## Pressure as a control parameter for the band gap of CsAu (CsCl type)

Calculations with PBE0@PBE in GPAW are used to locate the pressure at which CsAu (CsCl type) has a band gap of 1.37 eV, within 0.03 eV. The crystal structures used in these calculations had previously been relaxed with PBEsol. Calculations are available only at 0, 2, 4 and 8 GPa.

A first calculation at 2 GPa yields 1.47 eV. Since the result is too high and its dependence on the setting is not yet known, a second run follows at 8 GPa. It yields 1.11 eV.

A linear estimate from the last two runs places the target near 3.7 GPa. The closest setting that can be used is 4 GPa, and it yields 1.35 eV. This satisfies the tolerance around the target 1.37 eV, and the search concludes after three runs.